### Finding a match in bulk modulus among crystals of two elements

The question is which of 11 crystals of two elements has a bulk modulus of 103.34 GPa, within 9.00 GPa. I calculated the bulk modulus with PBE+SOC in SIESTA, one candidate at a time. From earlier calculations we already know the volume per atom of every candidate:

```
candidate    structure  volume per atom (Å³)
BaS          rock salt                 33.51
ZrN          rock salt                 12.21
BaO          rock salt                 21.85
CsF           P6_3/mmc                 33.32
MgS        zinc blende                 23.62
InN           wurtzite                 16.47
InN        zinc blende                 16.47
MgTe       zinc blende                 35.05
CsF        zinc blende                 35.79
BaSe         rock salt                 37.12
HfN          rock salt                 11.74
```

Among crystals of two elements, the earlier data show volume per atom and bulk modulus mostly moving in opposite directions: a larger volume per atom usually means a lower bulk modulus. The choice of candidates follows that. BaSe comes first, at 37.65 GPa. That's below the target. Next is CsF (P6_3/mmc), whose volume per atom is smaller at 33.32 Å³, and it gives 18.98 GPa. CsF (P6_3/mmc) went in the opposite direction to what the volume per atom suggested, so the volume per atom is only a rough guide. Since the result is below the target, I picked a crystal with a smaller volume per atom, MgS with 23.62 Å³, and got 52.96 GPa. Too low. Moving to a smaller volume per atom, the next candidate is InN (wurtzite) (16.47 Å³), which gives 109.62 GPa. It's within the tolerance, so this is the one. Total: four runs.